Here we want to know what biaxial strain in the (0001) plane brings the volume per atom of TiNb2MoN4 (P-3m1) to 10.473 Å³, within a tolerance of 0.010 Å³. Each step is a calculation with PET-OMat-S using UPET. Keep in mind that runs can only be done at the following settings: -1.5, -1, -0.5 and 0 %.

To begin, a run at 0 % yields 10.545 Å³.
So far the value is too high. Since stretching a crystal usually gives it more volume, the next setting should lie on the side this points to, so we try −0.5 %. It gives 10.467 Å³.
We are now within the tolerance, which ends the search after two runs.